Which of 11 elemental crystals has an elastic constant C11 of 37.3 GPa, within 4.0 GPa? The elastic constant C11 is calculated for one candidate at a time with PBE+D3(BJ) in CP2K 2026.2. For each candidate, the mean nearest-neighbour distance has already been calculated. These values are as follows.

| candidate | mean nearest-neighbour distance (Å) |
|---|---|
| Ge (diamond) | 2.472 |
| Ba (bcc) | 4.314 |
| Ca (bcc) | 3.785 |
| Sn (I4/mmm) | 3.301 |
| Mg (bcc) | 3.076 |
| Na (bcc) | 3.563 |
| Sn (fcc) | 3.382 |
| Ag (bcc) | 2.805 |
| C (diamond) | 1.542 |
| Sn (diamond) | 2.859 |
| Te (P3_221) | 2.935 |

For elemental crystals, previous results indicate that the elastic constant C11 is mostly lower where the mean nearest-neighbour distance is larger. The choice of candidates is guided accordingly.

The first result, for Sn (I4/mmm), is 55.1 GPa. The value lies above the target. Moving to a larger mean nearest-neighbour distance, the next choice is Na (mean nearest-neighbour distance: 3.563 Å), with the result 10.0 GPa. On a linear estimate from the last two results, a mean nearest-neighbour distance of roughly 3.404 Å is required. The nearest remaining candidate is Sn (fcc), at 3.382 Å, which yields 52.4 GPa. For the target of 37.3 GPa, the mean nearest-neighbour distance should lie between 3.382 Å and 3.563 Å, according to the results obtained and the rule applied throughout the search. No untried candidate falls within that window, and the search therefore ends here without a result. The closest value, 52.4 GPa, was found for Sn (fcc).